# Locating a target minimum direct gap for MgO (rock salt) by scanning the thickness of a film with (001) faces

The target is a minimum direct gap of 7.913 eV (within 0.010 eV) for MgO (rock salt). Calculations with GLLB-SC in GPAW locate the required thickness of a film with (001) faces. All structures had previously been relaxed at the r2SCAN level. Runs are available at 4.2, 6.3, 8.4 and 10.5 Å and at no intermediate values.

Initially, at 8.4 Å, the value is 7.856 eV.

The value falls short of the target. Since a single run gives no direction, we try 6.3 Å next, obtaining 7.770 eV.

Since the previous step moved away from the target, the search turns to 10.5 Å, yielding 7.916 eV.

The result agrees with the target of 7.913 eV within the tolerance, and the search is complete.

For reference, each run is given below in chronological order.

\begin{tabular}{lr}
\hline
thickness (Å) & minimum direct gap (eV) \\
\hline
8.4 & 7.856 \\
6.3 & 7.770 \\
10.5 & 7.916 \\
\hline
\end{tabular}